## Finding a crystal with a given formation energy among crystals that contain niobium

Question: which of 12 crystals that contain niobium has a formation energy of −3.2068 eV/atom, within 0.1000 eV/atom? The formation energy is calculated for one candidate at a time with BEEF-vdW in VASP.

Mean nearest-neighbour distance of each candidate, from earlier calculations:

| candidate | structure | mean nearest-neighbour distance (Å) |
|---|---|---|
| NbAl5Co4 | P4/mmm | 2.51 |
| Nb2PtW | Amm2 | 2.77 |
| NbW2CN2 | Cm | 2.19 |
| K2TaNbO6 | Fm-3m | 2.19 |
| HfNb2C3 | P-3m1 | 2.26 |
| Ca2NbO4 | I4/mmm | 2.08 |
| LuNbO4 | I4_1/a | 1.96 |
| TiNbAl2 | P4/mmm | 2.83 |
| TaNbGa2O8 | Cm | 1.90 |
| NbAu2 | I4/mmm | 2.87 |
| NbPb2O4 | I4/mmm | 2.17 |
| HfNb3CN3 | Pm-3m | 2.23 |

Earlier results for crystals that contain niobium show that a larger mean nearest-neighbour distance mostly goes with a higher formation energy. This guides the choice of the next candidate.

1. The first candidate, HfNb2C3, gives −0.7502 eV/atom.
2. A smaller mean nearest-neighbour distance should lower the result. Candidate LuNbO4 (1.96 Å) gives −3.2106 eV/atom.

This crystal is the one sought. Search complete.